At which strain along [0001] under uniaxial stress does CdTe (wurtzite) reach a volume per atom of 34.78 Å³, within 0.01 Å³? We determine this by PBE+D3(BJ) calculations with CP2K 2026.2. No settings other than -1.5, -1, -0.5 and 0 % can be used for a run.

The starting point is 0 %, with a result of 34.92 Å³. Known from physics: stretching a crystal usually gives it more volume. With the current value too high, the search moves to -1 % and obtains 34.79 Å³. That is close enough to the target, and no further run is needed.